### Finding the pressure that gives FeSi (P2_13) a chosen minimum optical phonon frequency

At which pressure does the minimum optical phonon frequency of FeSi (P2_13) reach 229 cm⁻¹, within 1 cm⁻¹? Calculations with LDA in SIESTA answer this. Runs are possible only at 0, 4, 8 and 12 GPa.

The first run, at 0 GPa, gives 214 cm⁻¹. The first run used an end setting. Its result is too low. So the remaining candidates all lie on one side. The run at 8 GPa comes next. It yields 224 cm⁻¹. A linear estimate from the last two runs puts the target at about 12.0 GPa. The closest setting on offer is 12 GPa. It gives 229 cm⁻¹. This is within the tolerance. The search ends.